The question here is which of 11 crystals of space group Amm2 that contain molybdenum has a formation energy of −0.24 eV/atom, within 0.03 eV/atom. We calculate the formation energy one candidate at a time, with PBEsol in GPAW. From earlier calculations, the mean nearest-neighbour distance of every candidate is already known:

\begin{tabular}{lr}
\hline
candidate & mean nearest-neighbour distance (Å) \\
\hline
Zr3Ru2MoSi3 & 2.5645 \\
TaNbMoP3 & 2.4873 \\
Co3Pd2MoSi3 & 2.3333 \\
TiAl2Mo & 2.7232 \\
Mg2CrMoO8 & 1.7537 \\
Fe3Mo3Sn2 & 2.5912 \\
TaWMoP3 & 2.4617 \\
WMoSi3Ge & 2.6059 \\
Ti3Al8Mo & 2.6845 \\
PtIrRuMo3 & 2.7094 \\
WMoSiGe3 & 2.6441 \\
\hline
\end{tabular}

In earlier results for crystals of space group Amm2 that contain molybdenum, the formation energy was mostly higher where the mean nearest-neighbour distance was larger. We use that to pick the next candidate.

Our first calculation is for Co3Pd2MoSi3, with a result of −0.50 eV/atom.

We need to go up, so we try TaWMoP3, whose mean nearest-neighbour distance of 2.4617 Å is larger. The calculation gives −0.75 eV/atom.

This did not go as the rule of thumb suggested: TaWMoP3 took us further from the target, so there is more to it than the mean nearest-neighbour distance. Since we fell short, the next choice is Ti3Al8Mo, with a larger mean nearest-neighbour distance of 2.6845 Å. Its result is −0.37 eV/atom.

Below target. Going to a larger mean nearest-neighbour distance, we calculate TiAl2Mo (2.7232 Å) and get −0.24 eV/atom.

The result lies within the tolerance, which makes this crystal the answer.